The pressure at which LaAlGe (I4_1md) reaches a given mean nearest-neighbour distance

Goal: the pressure where LaAlGe (I4_1md)'s mean nearest-neighbour distance comes to 2.716 Å, within 0.001 Å. Calculations are done with PBEsol in VASP 6.6.1. Runs are possible only at 0, 0.5, 1 and 1.5 GPa.

At 0 GPa, the first run gives 2.725 Å.

At this point the value is too high. The next setting follows from a known fact: pressure usually brings the atoms closer together. So we take 1 GPa. This gives 2.716 Å. This is within the tolerance. The search ends.